The question is which pressure brings the mean nearest-neighbour distance of ScGaN2 (P3m1) to 1.95 Å, within 0.01 Å. Calculations with PET-OMat-S in UPET 0.3.1 answer it. Runs are possible only at 0, 5, 10 and 15 GPa.

Starting at 0 GPa yields 2.01 Å. So far the result is too high. Since pressure usually brings the atoms closer together, the next setting is 5 GPa. It gave 1.99 Å. Fitting a straight line to the last two points puts the target at about 15.0 GPa. The run at 15 GPa, the nearest option, gives 1.95 Å. This is close enough to 1.95 Å. The search is complete.